This entry records the search for the share of Nb replaced by Ta at which the entropy at 298 K of NbP (I4_1md) reaches 21.83 J/(K·mol of atoms), within 0.20 J/(K·mol of atoms). Each run is a PBEsol calculation performed in VASP. Calculations are available only at the following settings: 0, 25, 50, 75 and 100 %.

A first calculation at 50 % returns 22.62 J/(K·mol of atoms).

This is above the target. Since a single run does not show which direction to take, a second run is made at 100 %. It gives 24.19 J/(K·mol of atoms).

The straight line defined by the last two runs meets the target at approximately 25 %. The next run is therefore made at 25 %, the nearest available setting, giving 21.84 J/(K·mol of atoms).

This value meets the target of 21.83 J/(K·mol of atoms) within the tolerance, which concludes the search.